**Tuning the volume per atom of MnFeNi6 (P4/mmm) by varying the strain along [001] under uniaxial stress**

For MnFeNi6 (P4/mmm), which strain along [001] under uniaxial stress gives a volume per atom of 11.352 Å³, to within 0.010 Å³? Calculations with PBE, run in VASP, will tell us. Calculations are possible at 0, +1.2, +2.4 and +3.6 %, but not at any setting in between.

We start at 0 %, which gives 11.249 Å³. Our value is too low. It is known that stretching a crystal usually gives it more volume, so the search continues with +1.2 %. This gives 11.289 Å³.

A straight line through the last two runs reaches the target at about +3.1 %. The nearest available setting is +3.6 %, which gives 11.382 Å³. A linear estimate from the last two runs puts the target at about +2.8 %. The nearest setting we can use is +2.4 %, giving 11.334 Å³. Although 11.352 Å³ falls between the results for +2.4 % and +3.6 %, neither is close enough, and there is no setting between them to try. We therefore report +2.4 %, at 11.334 Å³, as the closest. Interpolating linearly between the two suggests the target would be reached at about +2.9 %.

The runs discussed so far are summarised below, in the order in which they were performed.

```
strain (%)  volume per atom (Å³)
0                         11.249
1.2                       11.289
3.6                       11.382
2.4                       11.334
```